## Target volume per atom of HfNb2VC4 (R3m) and the biaxial strain in the (0001) plane that yields it

Calculations with PBE in VASP determine at which biaxial strain in the (0001) plane the volume per atom of HfNb2VC4 (R3m) comes to 10.928 Å³ within 0.010 Å³. The available settings are limited to -1, -0.5, 0, +0.5 and +1 %.

The search begins at +1 %, which gives 11.149 Å³. We know that stretching a crystal usually gives it more volume. As the present value is too high, the search continues with +0.5 % and obtains 11.075 Å³.

A straight line through the last two runs reaches the target at about -0.49 %. The nearest available setting is -0.5 %, which gives 10.928 Å³. We reach the target at -0.5 % with 10.928 Å³, using three runs altogether.

The table below lists all runs described above in the order in which we performed them.

```
strain (%)  volume per atom (Å³)
1                         11.149
0.5                       11.075
-0.5                      10.928
```